**Locating the target volume per atom in a screen of crystals of space group P6_3/mmc**

Which of 12 crystals of space group P6_3/mmc has a volume per atom of 20.7 Å³, within 0.6 Å³? We calculate the volume per atom for one candidate at a time, with PBEsol in VASP 6.6.1. The candidates and their known mean atomic masses are listed below.

| candidate | mean atomic mass (u) |
|---|---|
| BaH2 | 46.45 |
| NiH3 | 15.43 |
| Os | 190.23 |
| NaI | 74.95 |
| CsTlO2 | 92.32 |
| Zr2O | 66.15 |
| Ta2Bi | 190.29 |
| CaO | 28.04 |
| LiO | 11.47 |
| SrPtAs | 119.21 |
| BBi | 109.89 |
| AgCl | 71.66 |

In earlier results for crystals of space group P6_3/mmc, the volume per atom is mostly larger where the mean atomic mass is higher. This is used to pick candidates.

CaO comes first and gives 16.1 Å³.

The value falls short, so we choose a higher mean atomic mass. Zr2O, with 66.15 u, gives 15.9 Å³.

The result for Zr2O runs against the rule of thumb, showing that mean atomic mass is not the only factor. We continue. Since the value is too low, we pick BBi, whose mean atomic mass is higher at 109.89 u. The result is 20.4 Å³.

This is the crystal that was looked for, and the search ends.